## Search among crystals that contain arsenic for a given density

Task: find, among 11 crystals that contain arsenic, a crystal whose density is 4.099 g/cm³ (tolerance 0.200 g/cm³). Method: PBE+D3(BJ), program: unnamed code, one candidate per run. The following table lists the mean atomic mass of the candidates, which is known beforehand.

| candidate | mean atomic mass (u) |
|---|---|
| As3PH16F4 (Cm) | 14 |
| Sb2AsI2Cl (Pmc2_1) | 101 |
| BiAsTe2 (P3m1) | 135 |
| As2SeSCl2 (P2_1/m) | 55 |
| AsH4F (P6_3mc) | 16 |
| As4P3I3 (Cm) | 77 |
| SbAsTe2Se (R3m) | 106 |
| AsH4F (Cmc2_1) | 16 |
| Bi2As2Te3Se3 (Cm) | 119 |
| NaAsSe2 (R-3m) | 64 |
| CuAsBr4 (C2/m) | 76 |

Earlier results for crystals that contain arsenic show that those with a higher mean atomic mass mostly have a higher density. This guides the choice of the next candidate.

First candidate: Bi2As2Te3Se3, with 7.010 g/cm³.

Too high. Next is a crystal with a lower mean atomic mass, namely NaAsSe2 (64 u), which gives 4.742 g/cm³.

A line through the last two points meets the target at a mean atomic mass of about 48 u. As2SeSCl2, with 55 u, lies closest and yields 4.008 g/cm³.

This crystal meets the target 4.099 g/cm³ within the tolerance, so it is the one sought. The search ends after three runs.